# Target effective electron mass within crystals that contain germanium

Using PBEsol in SIESTA 5.4.2, candidates from 10 crystals that contain germanium are calculated in turn to find an effective electron mass of 0.091 mₑ, within 0.010 mₑ.

From earlier calculations, band gap for each candidate is as follows.

| candidate | band gap (eV) |
|---|---|
| ZrGeO4 (P2_1/c) | 2.3 |
| SiGeSnN4 (Cm) | 1.1 |
| Ge2SnCO8 (Cmm2) | 0.6 |
| HfSi2GeO8 (I-4) | 2.3 |
| GeSn5N8 (R-3m) | 0.3 |
| Si2GeSnO8 (Immm) | 2.0 |
| HfSi2GeO8 (I-4m2) | 1.4 |
| LiTlGeF6 (F-43m) | 3.9 |
| Ge4SnTe2Se3 (R3m) | 0.4 |
| MgGeN2 (I-42d) | 2.6 |

For crystals that contain germanium, earlier calculations found a larger effective electron mass mostly where the band gap is larger. The next candidate is picked on that basis. The search begins with ZrGeO4, whose effective electron mass is 0.485 mₑ. Since the value is too high, HfSi2GeO8 (I-4m2) is tried next for its smaller band gap of 1.4 eV. It gives 0.373 mₑ. That is too high, so the next candidate should have a smaller band gap: Ge2SnCO8, with 0.6 eV, which gives 0.180 mₑ. The value lies above the target. A smaller band gap is called for, and Ge4SnTe2Se3, at 0.4 eV, gives 0.215 mₑ. The result for Ge4SnTe2Se3 moved away from the target, against the rule of thumb, so the band gap is not all that counts. The search goes on. Since the value is too high, GeSn5N8 is tried next for its smaller band gap of 0.3 eV. It gives 0.094 mₑ. This is the crystal sought, and the search ends.